### Screening crystals that contain gallium by density

Among 10 crystals that contain gallium, one with a density of 3.855 g/cm³, within 0.100 g/cm³, is wanted. The calculations are done with PBEsol in VASP 6.6.1, candidate by candidate. The following table shows the known mean atomic mass of each candidate.

| candidate | structure | mean atomic mass (u) |
|---|---|---|
| GaIn3Te4 | Pmmm | 115.57 |
| GaCuHg2S4 | I-4 | 82.84 |
| Ga5Sb3AsP | R3m | 81.98 |
| Ga3InSb4 | P-4m2 | 101.38 |
| Ga5InAs6 | P31m | 76.08 |
| Ga6As4PN | Pmm2 | 63.58 |
| Al2GaIn2P5 | C2 | 50.82 |
| Al2Ga2As3P | Amm2 | 56.14 |
| GaIn3Te3Se | Immm | 109.49 |
| AlGaB2P4 | Pmm2 | 30.28 |

The choice of candidate is guided by earlier results for crystals that contain gallium, in which a higher mean atomic mass mostly came with a higher density. The search starts with GaIn3Te3Se, which gives 6.722 g/cm³. That is too high. Moving to a lower mean atomic mass, we take Al2GaIn2P5, whose mean atomic mass is 50.82 u. Its result is 3.807 g/cm³. The search ends here, as this crystal matches what we were looking for.